Finding the biaxial strain in the (001) plane at which Cs2BrCl (P4/mmm) reaches a target density

Here the biaxial strain in the (001) plane is varied until the density of Cs2BrCl (P4/mmm) comes to 4.21 g/cm³, allowing 0.02 g/cm³ either way. Each run is a PBEsol calculation in Quantum ESPRESSO 7.5. Of all the settings one might want, only -3, -1.5, 0, +1.5 and +3 % can actually be computed.

A first run at 0 % comes out at 4.41 g/cm³. So far the result is too high, and because stretching a crystal usually lowers its density, the search moves to +3 %. That run gives 4.21 g/cm³. That is within tolerance of the target, so the search stops here.